This search looks for the share of Pb replaced by Sn that gives La4Pb3 (I-43d) a density of 6.9 g/cm³, allowing 0.1 g/cm³. All runs are done in SIESTA 5.4.2 with WC. The settings at which a run can be performed are 0, 16.7, 66.7, 83.3 and 100 %, and no intermediate values are available.

The search starts at 16.7 %, which gives 8.0 g/cm³. Above target. To find the direction, the next run is made at 66.7 %, which gives 7.2 g/cm³. Fitting a straight line to the last two results puts the target near 85 %. The run is made at 83.3 %, the nearest available setting, and gives 6.9 g/cm³. This meets the target of 6.9 g/cm³ within the tolerance, and the search is complete after three runs.

The table below lists all runs described above in the order in which they were carried out.

| share replaced (%) | density (g/cm³) |
|---|---|
| 16.7 | 8.0 |
| 66.7 | 7.2 |
| 83.3 | 6.9 |